Adjusting biaxial strain in the (0001) plane to obtain a given band gap for ZnGaPS (R3m)

At which biaxial strain in the (0001) plane does the band gap of ZnGaPS (R3m) reach 2.163 eV, within 0.009 eV? Calculations with r2SCAN in GPAW are used to answer this. Calculations are available at -1.5, -1, -0.5 and 0 % and at no other settings.

The first run, at 0 %, gives 2.278 eV. The first run was placed at one end of the range of settings, and its result came out too high. Only settings on one side are left to try, so the search moves to −1 %, which gives 2.168 eV. This lies within the tolerance of the target, and the search ends after two runs.